For Cr2MoCN2 (Amm2), the density depends on the pressure. The aim is a density of 7.54 g/cm³, within 0.01 g/cm³. We calculate it with PBE in the unnamed code. Calculations are available only at the following settings: 0, 2, 4 and 6 GPa.

The first run, at 0 GPa, gives 7.49 g/cm³. The current value is too low. We recall that pressure raises the density. This points to 4 GPa as the next setting, and the calculation gives 7.58 g/cm³. The last two runs define a straight line. It meets the target at roughly 2.2 GPa. The closest setting available is 2 GPa, with a result of 7.54 g/cm³. This is within the tolerance. No further run is needed.